**Crystals that contain titanium: search for a set density of states near the Fermi level**

This search looked for a crystal among 9 crystals that contain titanium whose density of states near the Fermi level came to 0.239 states/eV per atom within 0.008 states/eV per atom, calculating each candidate in turn with r2SCAN+SOC in the unnamed plane-wave code. The geometries used here came from an earlier relaxation with PBEsol.

The known values of mean atomic mass for the candidates were:

| candidate | structure | mean atomic mass (u) |
|---|---|---|
| Ti2Ga6C | Fm-3m | 58 |
| HfTi3N4 | Pm-3m | 47 |
| HfTi2N3 | P-3m1 | 53 |
| ZrTi3Si3Ge | Pm | 49 |
| ZrHf2TiN4 | I4/mmm | 69 |
| Hf2TiNbSi4 | Pm | 76 |
| HfTiC | Cmmm | 79 |
| TiTaSi4 | Amm2 | 57 |
| TiNbSi4 | F222 | 42 |

Among crystals that contain titanium, a higher mean atomic mass had mostly gone with a higher density of states near the Fermi level in earlier results, and the candidates were chosen accordingly. Calculation began with ZrTi3Si3Ge, whose density of states near the Fermi level came out at 0.338 states/eV per atom. The value lay above the target. TiNbSi4, with a lower mean atomic mass of 42 u, was calculated next and gave 0.240 states/eV per atom. This was the crystal that had been looked for, and the search ended.